To find a defect formation energy of −3.83 eV within 0.30 eV among 12 nitrogen interstitials, we calculated the candidates one at a time with PBEsol in the unnamed code.

Here is the maximum shift of a host atom for each candidate, taken from earlier calculations.

```
candidate  crystal structure                                                                   defect  max. shift of a host atom (Å)
Ge3N4                 P6_3/m                                         N interstitial, cell of 43 atoms                            0.5
TiNbC                   P3m1                                         N interstitial, cell of 28 atoms                            0.2
ScAl2GaN4                 Pm                                         N interstitial, cell of 33 atoms                            0.7
PtIrSiGe              Pmc2_1                                         N interstitial, cell of 33 atoms                            0.4
NbVN2                   Pmm2                                         N interstitial, cell of 33 atoms                            0.6
ZrHfTi2N4              I-4m2                                         N interstitial, cell of 33 atoms                            0.6
Zr2CN                   Pmmm  N interstitial, +3% biaxial strain in the (100) plane, cell of 33 atoms                            0.6
NbVC2                   R-3m                                         N interstitial, cell of 29 atoms                            1.5
Sc4Ir7Si6              Im-3m                                         N interstitial, cell of 35 atoms                            0.2
Hf3Ge2                P4/mbm                                         N interstitial, cell of 31 atoms                            0.2
Y3Pd4                    R-3                                         N interstitial, cell of 29 atoms                            0.2
NbW2CN2                   C2                                         N interstitial, cell of 25 atoms                            0.6
```

Since earlier results for nitrogen interstitials show a larger maximum shift of a host atom mostly going with a higher defect formation energy, the search follows that pattern when choosing candidates. Starting with the N interstitial in NbVN2, we get 3.05 eV. The result is above the target, so the next candidate should have a smaller maximum shift of a host atom. The N interstitial in TiNbC, with 0.2 Å, comes out at −3.93 eV. This crystal is the one we were after, and the search ends.